For 12 vanadium-doped crystals, a maximum gap near the Fermi level of 0.58 eV is sought, within 0.02 eV. One candidate at a time is calculated, using rVV10 in the unnamed code.

Values of distance to the site's neighbours from earlier calculations are available for all candidates. They are shown here.

| candidate | crystal structure | defect | mean distance to neighbours (Å) |
|---|---|---|---|
| Sb2S3 | Pnma | V-doped, cell of 40 atoms | 2.497 |
| SiS2 | Ibam | V-doped, cell of 36 atoms | 2.230 |
| W2TeSe3 | Imm2 | V-doped, cell of 24 atoms | 2.538 |
| MoS2 | R3m | V-doped, cell of 36 atoms | 2.381 |
| SiSe2 | Ibam | V-doped, cell of 36 atoms | 2.367 |
| WMo2Te4Se2 | P-6m2 | V-doped, cell of 36 atoms | 2.566 |
| WMoTe4 | Cm | V-doped, cell of 36 atoms | 2.724 |
| W3MoS8 | P-6m2 | V-doped, cell of 48 atoms | 2.379 |
| WMoO6 | Pm | V-doped, cell of 32 atoms | 1.861 |
| WMoSe3S | Pmn2_1 | V-doped, cell of 24 atoms | 2.499 |
| W4Te3Se5 | Cm | V-doped, cell of 24 atoms | 2.547 |
| WMoTe3S | P3m1 | V-doped, cell of 24 atoms | 2.702 |

For vanadium-doped crystals, earlier results indicate that a larger distance to the site's neighbours mostly goes with a smaller maximum gap near the Fermi level. The candidates are chosen with this in mind.

The first choice is V-doped WMoTe3S, with a result of 0.24 eV. The value is too low. The next candidate, V-doped SiSe2, has a smaller distance to the site's neighbours (2.367 Å). For it, 0.67 eV is obtained. From a straight line through the last two results, about 2.437 Å is expected for the distance to the site's neighbours. V-doped MoS2 is nearest among those left, with 2.381 Å. It gives 0.70 eV. Against the rule of thumb, V-doped MoS2 led away from the target. Clearly, the distance to the site's neighbours does not decide everything. Further candidates are tried. Since the result is above the target, the next candidate was V-doped WMoSe3S, with a larger distance to the site's neighbours of 2.499 Å. This gave 0.59 eV. This crystal meets the requirement. The search is finished after four runs.